A band gap of 0.53 eV, within 0.03 eV, was sought among 11 crystals of space group Cm that contain selenium by calculating one candidate at a time with LDA in SIESTA 5.4.2. The geometries were taken from an earlier relaxation with PBEsol.

The mean atomic mass of each candidate is already known and is listed below.

```json
[
  {"candidate": "Hg4TeSeS2", "mean atomic mass (u)": 134.13},
  {"candidate": "NaLiAs2Se4", "mean atomic mass (u)": 61.96},
  {"candidate": "Mn2CuBiSe4", "mean atomic mass (u)": 87.29},
  {"candidate": "Ge3TeSeS", "mean atomic mass (u)": 76.09},
  {"candidate": "Ge8TeSe2S5", "mean atomic mass (u)": 64.18},
  {"candidate": "Ge2SeS", "mean atomic mass (u)": 64.07},
  {"candidate": "Ge4Te2SeS", "mean atomic mass (u)": 82.09},
  {"candidate": "Zn2SeS", "mean atomic mass (u)": 60.45},
  {"candidate": "ZnCdSe2", "mean atomic mass (u)": 83.93},
  {"candidate": "ZnCd2HgSe4", "mean atomic mass (u)": 100.83},
  {"candidate": "SnPb3Te2Se2", "mean atomic mass (u)": 144.18}
]
```

Among crystals of space group Cm that contain selenium, a higher mean atomic mass has been found in earlier results to go mostly with a smaller band gap, and the choice of candidates was guided accordingly.

1. First, Zn2SeS was calculated, yielding a band gap of 1.77 eV.
2. This result is too high, so a candidate with a higher mean atomic mass was taken next: Hg4TeSeS2, with a mean atomic mass of 134.13 u. It gave 0.00 eV.
3. As the value fell short of the target, Mn2CuBiSe4, whose mean atomic mass is lower at 87.29 u, was calculated next and gave 0.34 eV.
4. Drawing a straight line through the last two results gives a mean atomic mass of about 61.11 u. Calculation of NaLiAs2Se4, the nearest remaining candidate at 61.96 u, yielded 0.52 eV.

With this, the sought crystal was found after four runs in total.